### Memo: band gap requirement and candidate selection among crystals of three elements

Target: a band gap of 1.967 eV, within 0.100 eV, among 10 crystals of three elements. Each candidate is calculated in turn with PBEsol in CP2K. Prior to the calculations, each structure was relaxed with r2SCAN. For guidance, the table gives the already known mean atomic mass of every candidate.

```
candidate  structure  mean atomic mass (u)
TaNbAs4         P2/c                  95.6
In8P3N5         P3m1                  67.6
W2MoO9          Cmmm                  50.6
In2AuSn2        C222                 132.8
BaWO4         I4_1/a                  64.2
MnPtSn      P4_2/mmc                 122.9
Li5NCl2         R-3m                  15.0
RbV2O5          Pmmn                  33.4
Al5GaN6         Amm2                  24.1
Ti2Si3C5        P3m1                  24.0
```

Guided by earlier results for crystals of three elements, where a higher mean atomic mass mostly came with a smaller band gap, the search picks candidates accordingly.

1. Run 1: TaNbAs4, with 0.000 eV.
2. Too low. Moving to a lower mean atomic mass, the next candidate is W2MoO9 (50.6 u), which gives 0.184 eV.
3. That is too low, so a crystal with a lower mean atomic mass is next: Li5NCl2, with a mean atomic mass of 15.0 u. It gives 2.020 eV.

Target of 1.967 eV met. This crystal is the one the search was after.